**Finding a set band gap among crystals of space group C2/m that contain oxygen**

Aim: find which of 12 crystals of space group C2/m that contain oxygen has a band gap of 7.3 eV, within 0.2 eV. The band gap is calculated with G0W0@PBE in VASP, one candidate at a time. The crystal structures were relaxed beforehand with PBE, a different method. The mean atomic mass is already known for each candidate:

\begin{tabular}{lr}
\hline
candidate & mean atomic mass (u) \\
\hline
MgSiO3 & 20 \\
ZrHfGe2O8 & 45 \\
Y2Si2O7 & 31 \\
Ca2ZrTiO6 & 32 \\
Li5TaO5 & 27 \\
HfSiSn2O8 & 48 \\
Hf3SiO8 & 58 \\
Mg3ZnO4 & 25 \\
MgZnO2 & 30 \\
ZrTi3O8 & 30 \\
Si3GeO8 & 24 \\
Li3Al2GaO6 & 20 \\
\hline
\end{tabular}

Guide for the search: in earlier results for crystals of space group C2/m that contain oxygen, the band gap is mostly smaller where the mean atomic mass is higher.

The search starts with MgZnO2. Result: 3.7 eV. Below the target. Next candidate: MgSiO3, with a lower mean atomic mass of 20 u. Result: 7.2 eV. MgSiO3 gives 7.2 eV. This meets the target of 7.3 eV, after two runs.